### Search over share of Sc replaced by Al for a target volume per atom in ScN (rock salt)

The aim is to determine the share of Sc replaced by Al for which ScN (rock salt) attains a volume per atom of 10.3 Å³, within a tolerance of 0.1 Å³. The calculations are carried out in GPAW with LDA. Calculations are available only at the following settings: 0, 25, 50, 75 and 100 %.

At 50 %, the initial calculation yields 9.7 Å³. The result lies below the target. To establish the direction of the trend, a second run is performed at 100 %, with the result 8.1 Å³. From the last two runs, a linear estimate puts the target at about 31 %. Of the settings available, 25 % lies closest, and there the result is 10.3 Å³. The result is within the tolerance, so no further run is needed. In total, three runs were made.